Which biaxial strain in the (111) plane brings the minimum direct gap of Ga8AsP7 (F-43m) to 0.840 eV, within 0.030 eV? Calculations with LDA, carried out in VASP 6.6.1, settle this. Before these calculations, the structures were relaxed with PBE. The available runs are limited to 0, +0.75, +1.5 and +2.25 %.

At 0 %, the calculation yields 1.164 eV. The opening run sat at one end of the range of settings. Its value is too high. This leaves only the settings on one side. The search continues with +1.5 %, which yields 0.889 eV.

The target is still ahead. The next setting, +2.25 %, gives 0.752 eV. The search ends without a setting that meets the tolerance. The target of 0.840 eV is bracketed by the results for +1.5 % and +2.25 %, which are neighbours. Of these, +1.5 % comes closest, with 0.889 eV. Between the two results, a straight line meets the target near +1.77 %.

All of these runs are collected in the following table. They appear in the order in which they were carried out.

```
strain (%)  minimum direct gap (eV)
0                             1.164
1.5                           0.889
2.25                          0.752
```